Tuning the strain normal to the plane of VSeS (P3m1) by biaxial strain in the (0001) plane

The question was at which biaxial strain in the (0001) plane the strain normal to the plane of VSeS (P3m1) reaches 1.27 %, within 0.10 %. We answered it with PBE+D3(BJ) calculations in VASP. Runs were only possible at -2, -1, +1 and +2 %.

The search began at -1 %. The result was 0.79 %. Because a crystal that is stretched in a plane usually gets thinner across it and the last result was too low, the next setting followed directly: -2 %. Its run gave 1.25 %. That result met the target of 1.27 %, and no further runs were made.